The objective was a minimum direct gap of 1.043 eV, within 0.100 eV, from one of 12 crystals of four elements. Candidates were calculated one after another in VASP 6.6.1 with LDA. Previously calculated volumes per atom of the candidates are listed below.

```
candidate    structure  volume per atom (Å³)
SiGeN2O             Cm                12.613
La2ScAlO6       P4/mmm                11.639
GaIn3Te2Se2         Cm                30.046
NaLaZr2O6        Fm-3m                13.548
ScGaIn4N6         P3m1                14.224
Sr2HfTiO6         Amm2                12.597
Cd4PbSeS4        I-4m2                26.446
ZnAlInS4           I-4                21.022
YAgS2O8           Amm2                11.983
LaLuAl2O6         Imm2                10.095
Al2GaInP4           Pm                21.095
TaPb2BiO6        Fm-3m                15.038
```

The candidates were ordered using a trend found in earlier results for crystals of four elements: those with a larger volume per atom mostly had a smaller minimum direct gap.

NaLaZr2O6 was calculated first. Its minimum direct gap came out at 2.721 eV.

The value was above the target. Al2GaInP4 followed, with a larger volume per atom of 21.095 Å³, and yielded 1.286 eV.

Too high. The next candidate, Cd4PbSeS4, had a larger volume per atom (26.446 Å³) and gave 0.981 eV.

This crystal fulfilled the target, 1.043 eV, and the search ended after three runs.